Searching among crystals of two elements for a crystal with a chosen mean nearest-neighbour distance

Among 13 crystals of two elements, one with a mean nearest-neighbour distance of 2.0325 Å within 0.0400 Å is sought. The calculations use PET-OMat-S in UPET, one candidate at a time. Below, each candidate is listed with its known mean atomic mass.

```
candidate    structure  mean atomic mass (u)
Cu5Pt             R-3m                    85
SnC        zinc blende                    65
HfPd5            F-43m                   118
Si3Ge2            R-3m                    46
GdNi5           P6/mmm                    75
Si7C             I-42m                    26
NbMo3             Cmmm                    95
Ag2Se           P2_1/c                    98
YAu          CsCl type                   143
K5Ag3             P3m1                    65
LiF          rock salt                    13
V3Mn              Cmmm                    52
Fe3Sb       Cu3Au type                    72
```

Earlier results for crystals of two elements show that those with a higher mean atomic mass mostly have a larger mean nearest-neighbour distance. This guides the choice among the candidates.

A first calculation on GdNi5 yields 2.4922 Å.

Too high. Next is Si7C, whose mean atomic mass of 26 u is lower, with a result of 2.1044 Å.

From the last two results, a straight line points to a mean atomic mass of about 17 u. Closest to that is LiF, with 13 u, which gives 2.0303 Å.

Here the result is within the tolerance around the target 2.0325 Å, so this is the crystal sought.